Calculations with PBEsol in VASP 6.6.1, one candidate at a time, look for a mean nearest-neighbour distance of 2.42 Å within 0.02 Å among 11 crystals of space group Fmm2. Each candidate with its mean atomic mass, known beforehand:

| candidate | mean atomic mass (u) |
|---|---|
| Cs2SnBr3Cl3 | 81 |
| Ga2Tl2TeSe2S | 108 |
| ZnCu2PbSe2S2 | 78 |
| Zn2Cd2Se3S | 78 |
| NbWMo | 124 |
| Ti2TaNbAl8Ni4 | 51 |
| CdCu2SnSe2S2 | 73 |
| Co3PdB2 | 51 |
| TiSi3O8 | 22 |
| TaNb7C8 | 58 |
| Ga3InSb2As2 | 90 |

Among crystals of space group Fmm2, those with a higher mean atomic mass have mostly had a larger mean nearest-neighbour distance in earlier results, which guides the search. For TaNb7C8, the first candidate, mean nearest-neighbour distance is 2.25 Å. Below the target, so a higher mean atomic mass is tried next. CdCu2SnSe2S2, at 73 u, gives 2.37 Å. Since the result falls short, the next pick has a higher mean atomic mass: Zn2Cd2Se3S at 78 u, yielding 2.43 Å. Done after three runs: Zn2Cd2Se3S reaches 2.43 Å.